The task is to find, among 9 crystals of three elements, one with a density of 9.491 g/cm³, within 0.100 g/cm³. Candidates are calculated one by one with MACE-MPA-0+D3(BJ) in MACE 0.3.16. The following table gives the mean atomic mass, known in advance, for all candidates:

```
candidate	structure	mean atomic mass (u)
MgZn2Se3	P3m1	65
Zn3CdO4	P-43m	47
Sn4TeS7	P3m1	69
HfSiO4	P-3m1	45
Sr3Sn2O7	I4/mmm	51
TaNb3Sb4	Cm	118
GaBP2	P3m1	36
TiBr2F2	Cmmm	49
Ga2InAs3	C222	80
```

The choice is guided by earlier results. For crystals of three elements, a higher mean atomic mass mostly means a higher density.

1. The search begins with Zn3CdO4. The result is 5.884 g/cm³.
2. Below target. We move to a higher mean atomic mass and calculate Ga2InAs3, at 80 u. This gives 5.338 g/cm³.
3. The result for Ga2InAs3 moved away from the target, against the rule of thumb. So the mean atomic mass is not all that counts. The search continues. Since the result is too low, the next choice is TaNb3Sb4, with a higher mean atomic mass of 118 u. The calculation gives 9.426 g/cm³.

This crystal meets the target. No further candidates are needed.